We seek the biaxial strain in the (0001) plane at which the strain normal to the plane of Li2TaNbO6 (R3) comes to -0.73 %, within 0.10 %. Each run is a calculation with PET-OMAD-S in UPET. Only the settings -2.4, -1.2, +1.2 and +2.4 % can be computed.

The first run, at -2.4 %, gives 1.59 %.

At this stage the value is too high. Because a crystal that is stretched in a plane usually gets thinner across it, the search moves to -1.2 %. The result is 0.76 %.

A linear estimate from the last two runs puts the target near +1.0 %. We run at +1.2 %, the closest available setting, and obtain -0.71 %.

The tolerance is satisfied. The search therefore ends.